We look for the biaxial strain in the (001) plane that brings the density of CdCu2GeTe4 (I-4) to 6.26 g/cm³, with a tolerance of 0.01 g/cm³. The calculations use PBEsol as implemented in SIESTA. Runs are only possible at the following settings: -4.5, -3, -1.5 and 0 %.

The search begins at 0 %, with a result of 6.04 g/cm³. It is well established that stretching a crystal usually lowers its density. With the current value too low, the sensible next choice is −1.5 %, and it yields 6.10 g/cm³. From a linear estimate based on the last two runs, the target lies at about −5.5 %. Running at −4.5 %, the nearest available setting, yields 6.26 g/cm³. Since this lies within the tolerance, no further runs are needed.